Among 10 elemental crystals, I looked for one with a bulk modulus of 80.2 GPa within 3.0 GPa, calculating the bulk modulus with r2SCAN+D4 in VASP for one candidate at a time.

From earlier calculations, I compiled the volume per atom of all candidates, as listed below.

| candidate | volume per atom (Å³) |
|---|---|
| Bi (Pm-3m) | 34.0 |
| K (fcc) | 75.7 |
| Si (Pm-3m) | 15.9 |
| Mg (fcc) | 22.5 |
| Ca (fcc) | 42.8 |
| Ba (bcc) | 64.7 |
| S (Pm-3m) | 16.8 |
| As (Pm-3m) | 19.5 |
| Se (Pm-3m) | 22.0 |
| Sb (bcc) | 26.4 |

Earlier results for elemental crystals show that those with a larger volume per atom mostly have a lower bulk modulus. I used this trend to guide the choice of candidates.

I started the search with Mg, whose bulk modulus came out as 39.4 GPa. This is too low, so I turned to a crystal with a smaller volume per atom: Si, whose volume per atom is 15.9 Å³. It gave 107.2 GPa. A straight line through the last two results puts the target at a volume per atom of about 18.5 Å³. Of the remaining candidates, As comes closest, at 19.5 Å³, and it gave 87.5 GPa. A linear estimate from the last two results places the target near a volume per atom of 20.8 Å³. The nearest remaining candidate is Se, with 22.0 Å³, which gave 80.5 GPa. This crystal is therefore the one I was looking for.